The question here is at which strain along [010] under uniaxial stress the volume per atom of CrB (Cmcm) reaches 8.31 Å³, within 0.01 Å³. It is answered with r2SCAN calculations in VASP 6.6.1. Calculations for this entry are available only at -2, -1, 0, +1 and +2 %.

A first calculation at 0 % returns 8.23 Å³. Given that stretching a crystal usually gives it more volume, a result that is too low calls for a move toward +1 %. The run there gives 8.27 Å³.

A straight line through the last two runs reaches the target at about +2.0 %. The nearest available setting is +2 %, which gives 8.32 Å³. The result lies within the allowed deviation from the target, so the search ends after three runs.